Our aim is to find the strain along [001] under uniaxial stress at which Pt6WMo2 (C2/m) has a volume per atom of 15.337 Å³, within 0.008 Å³. To this end we carry out a series of PET-OMat-S calculations in UPET 0.3.1. Here the choice is limited: a run can be performed at -2.4, -1.6, -0.8 and 0 %, and at no other setting.

The first run, at −2.4 %, gives 15.227 Å³.

We know that stretching a crystal usually gives it more volume. With the current value too low, this points us toward −0.8 %, and the run there gives 15.335 Å³. This meets the target of 15.337 Å³ within the tolerance, which brings the search to an end.